### Ni2HN (P-4m2): finding the pressure that gives the wanted density

To find the pressure at which the density of Ni2HN (P-4m2) comes to 6.950 g/cm³ (within 0.030 g/cm³), I ran PBEsol calculations in VASP 6.6.1. The available runs are at 0, 4, 8 and 16 GPa, and computing at any other setting was not possible.

I began at 8 GPa and got 7.101 g/cm³. Here the physics helps: pressure raises the density. With the current value too high, the search moves to 0 GPa, giving 6.826 g/cm³. Drawing a straight line through the last two points puts the target near 3.6 GPa. At 4 GPa, the closest setting available, the result is 6.968 g/cm³. Close enough: the result is within tolerance, and three runs were needed in total.